Among 12 crystals of space group C222_1, we look for a band gap of 4.7 eV, within 0.2 eV. Calculations with PBEsol in the unnamed plane-wave code handle one candidate at a time.

Each candidate's volume per atom is already known from past calculations. The table gathers them in one place.

```
candidate,volume per atom (Å³)
SiCO4,10.159
GaPO4,14.265
NaLiAl2Se4,25.144
SiO2,15.295
Se2C,20.193
GeO2,16.364
SnO2,22.587
NaLiAl2O4,11.582
AlIn2Sb3,32.630
Mg2CdHg2Te5,33.952
SiGe2,19.478
SiSe2,27.904
```

For crystals of space group C222_1, the volume per atom and the band gap tend to move in opposite directions. Earlier results show that a larger volume per atom mostly means a smaller band gap. The search follows that hint.

The search opens with SiGe2. Its band gap is 0.7 eV.

The result falls short. We turn to a crystal with a smaller volume per atom: SiCO4, at 10.159 Å³. Its result is 6.5 eV.

Following a straight line through the last two points leads to a volume per atom of about 13.051 Å³. Among the remaining crystals, GaPO4 is closest, at 14.265 Å³. It yields 4.6 eV.

The result falls within the tolerance. This is the crystal the search set out to find.